Question for this entry: which of the 13 point defects in crystals that contain sulfur reaches a change in volume per atom of −2.0 % (within 0.2 %)? Each candidate gets its own PBE+D3(BJ) calculation in VASP 6.6.1. Earlier calculations give the following distances to the site's neighbours for the candidates:

| candidate | crystal structure | defect | mean distance to neighbours (Å) |
|---|---|---|---|
| HfSn2SeS5 | P3m1 | 20% Sb | 3.0362 |
| ScNbSe2S2 | P3m1 | Bi-doped, cell of 24 atoms | 2.6914 |
| In4Te2SeS | P3m1 | Sb-doped, cell of 32 atoms | 2.7963 |
| Zr2SeS3 | P3m1 | 16.7% As | 2.7504 |
| VSn4Se5S5 | Cm | 20% Cl | 2.6805 |
| TaReMo2S8 | Imm2 | 12.5% Sb | 2.7876 |
| AlAsSe2S2 | P-4 | Ge-doped, cell of 24 atoms | 2.3170 |
| NbSeSBr2 | C2/m | Sb-doped, cell of 30 atoms | 2.5316 |
| MoSeS | R3m | 8.33% Cl | 2.4828 |
| VWS4 | P-6m2 | 25% As | 2.6502 |
| VMo3Te2S6 | P3m1 | P-doped, cell of 36 atoms | 2.4314 |
| WMoTe2S2 | P-6m2 | Nb-doped, cell of 24 atoms | 2.4714 |
| SnSeS | P2_1/m | 25% Al | 2.5263 |

From what I have seen before for point defects in crystals that contain sulfur, the distance to the site's neighbours and the change in volume per atom tend to rise together. I pick candidates on that basis.

The first candidate is Bi-doped ScNbSe2S2, and its change in volume per atom comes out as 3.8 %. To bring the value down I chose P-doped VMo3Te2S6, whose distance to the site's neighbours of 2.4314 Å is smaller. Its result is −0.4 %. The last two results point, along a straight line, to a distance to the site's neighbours near 2.3324 Å. I ran Ge-doped AlAsSe2S2, whose distance to the site's neighbours is 2.3170 Å, and got −2.0 %. Close enough to −2.0 %. This is the one.